Which thickness of a film with (010) faces gives CoCuAg2 (C2/m) the surface energy we want?

For CoCuAg2 (C2/m), which thickness of a film with (010) faces gives a surface energy of 1.33 J/m², within 0.01 J/m²? I find out by running PBEsol calculations in the unnamed code. For this exercise, runs are possible at 4, 5.4, 6.7 and 8 Å only.

I begin with 8 Å, which yields 1.31 J/m².

Because the first setting was already the last one available in its direction, a value that is too low leaves me with one side to search. I pick 5.4 Å and obtain 1.37 J/m².

The target lies between the results at 5.4 Å and 8 Å, so I try 6.7 Å, which lies between them. It gives 1.33 J/m².

This is within the tolerance of the target, so I stop here after three runs.